## Volume per atom among crystals that contain silicon

This entry searches 11 crystals that contain silicon for a volume per atom of 12.65 Å³, allowing a deviation of 0.20 Å³. Each candidate is calculated separately with PBE in VASP.

The candidates, together with their known mean atomic mass, are as follows:

| candidate | mean atomic mass (u) |
|---|---|
| SiGe3Sn4O16 (Pmm2) | 41 |
| ZrSiN2 (P4/mmm) | 37 |
| Mn2HgSi (P4/mmm) | 85 |
| TiNb3Si2C6 (P3m1) | 38 |
| ZrSi2 (I4/mmm) | 49 |
| TiSi2SnO8 (Immm) | 29 |
| SiTeH2 (P4/mmm) | 39 |
| IrSi (CsCl type) | 110 |
| SiSeS (I2_12_12_1) | 46 |
| ZrSi4GeN8 (P1) | 28 |
| ErNi6Si6 (P6/mmm) | 53 |

Within crystals that contain silicon, earlier calculations show that a larger volume per atom mostly accompanies a higher mean atomic mass. Candidates are chosen with this in mind. The search begins with TiSi2SnO8. Its volume per atom is calculated to be 9.79 Å³. Being too low, this result points to a crystal with a higher mean atomic mass. The choice falls on SiSeS (46 u), which yields 25.29 Å³. This is too high, so a crystal with a lower mean atomic mass is taken next: ZrSiN2, whose mean atomic mass is 37 u. It gives 11.48 Å³. The last two results, joined by a straight line, suggest a mean atomic mass of about 38 u. Among the candidates not yet calculated, TiNb3Si2C6 (38 u) is closest. It gives 12.84 Å³. The search thus ends with this crystal, whose value matches the target of 12.65 Å³ within the tolerance.